Among 13 films that contain selenium, one with an electron affinity of 4.09 eV, within 0.08 eV, is sought. Candidates are calculated one at a time with PBE in GPAW 26.7.0.

The band gap of each candidate is known from earlier calculations:

```
candidate,crystal structure,film,band gap (eV)
In2Se3(0001),R-3c,9.4 Å,1.113
Cd3SeS2(11-20),P3m1,6.4 Å,1.626
Cs2Se3(100),Cmc2_1,8.1 Å,1.108
Sn2Sb2Se5(010),Cm,5.9 Å,1.154
SrMgTeSe(11-20),R3m,4.3 Å,2.108
ZnCd2Se3(100),I-4m2,4.3 Å,1.920
Mg3Cd3Te2SeS3(10-10),P31m,19.5 Å,1.501
BaSeO4(100),Pnma,4.6 Å,3.985
MgCd3Te2Se2(11-20),P3m1,6.8 Å,1.803
CaSe(001),rock salt,8.9 Å,2.302
ZnSe(10-10),wurtzite,14.0 Å,1.546
CdSe(110),zinc blende,13.2 Å,1.117
SnPbTeSe(11-20),R3m,8.9 Å,0.820
```

The choice is guided by earlier results for films that contain selenium: where the band gap is larger, the electron affinity is mostly smaller.

1. ZnCd2Se3(100) comes first and gives 3.77 eV.
2. This is too low, so a crystal with a smaller band gap comes next: ZnSe(10-10), with 1.546 eV. It gives 4.14 eV.

The value falls inside the tolerance, so the search stops with this crystal.